Which of 8 crystals of space group F222 that contain silicon has a shear modulus of 105.9 GPa, within 1.0 GPa? Candidates are calculated one at a time with PET-OMAD-S in UPET. The table lists the volume per atom for each candidate, taken from earlier calculations.

```
candidate   volume per atom (Å³)
HfNbSi4                     15.1
TiTaSi2Ge2                  14.9
TaNbSi4                     14.4
ZrHfSi4                     16.0
TiNbSi2Ge2                  14.9
TiVSi2Ge2                   14.0
HfTiSi2Ge2                  15.7
TiNbSi4                     14.1
```

Earlier results for crystals of space group F222 that contain silicon indicate that those with a larger volume per atom mostly have a lower shear modulus, and the search uses this.

The first candidate is HfTiSi2Ge2, with a shear modulus of 85.6 GPa.

Since the value is too low, the next candidate is TaNbSi4, whose volume per atom is smaller (14.4 Å³). Result: 120.9 GPa.

To lower the result, HfNbSi4 is tried, with a larger volume per atom of 15.1 Å³. It gives 106.5 GPa.

This crystal is the one sought, and the search ends.